# Which biaxial strain in the (0001) plane gives Cd2SnPb2Te5 (R3m) the required in-plane stress

We search for the biaxial strain in the (0001) plane that brings the in-plane stress of Cd2SnPb2Te5 (R3m) to -1.10 GPa within 0.10 GPa, using PBEsol in VASP 6.6.1. The setup permits calculations at -1.5, -0.75, +0.75 and +1.5 % and at no other settings.

The first run, at +0.75 %, gives 0.49 GPa. The current result is too high, and more stretching needs more tensile stress. The search therefore tries -0.75 % next and obtains -0.51 GPa. A linear estimate from the last two results points to roughly -1.64 %, so the next run goes to -1.5 %, the closest available setting, and returns -1.06 GPa. The run at -1.5 % returns -1.06 GPa, which meets the target of -1.10 GPa. We stop after three runs.

The runs described above appear below in chronological order.

```
strain (%)  in-plane stress (GPa)
0.75                         0.49
-0.75                       -0.51
-1.5                        -1.06
```